Finding the pressure that gives Mg4CBr4 (I4/mmm) a set volume per atom

The question is which pressure brings the volume per atom of Mg4CBr4 (I4/mmm) to 18.23 Å³, within 0.09 Å³. Each run uses PBE+D3 in SIESTA 5.4.2. Runs can be made at 0, 1.5, 3 and 6 GPa and at no other settings.

A first calculation at 0 GPa yields 19.92 Å³. The current value is too high. As pressure lowers the volume per atom, the search steps to 1.5 GPa and obtains 19.40 Å³. On a straight line through the last two points, the target lies at about 4.9 GPa. A run at the nearest setting, 6 GPa, gives 18.20 Å³. This is within tolerance of the target, 18.23 Å³, and the search ends after three runs.

The table below lists each run in the order it was made.

| pressure (GPa) | volume per atom (Å³) |
|---|---|
| 0 | 19.92 |
| 1.5 | 19.40 |
| 6 | 18.20 |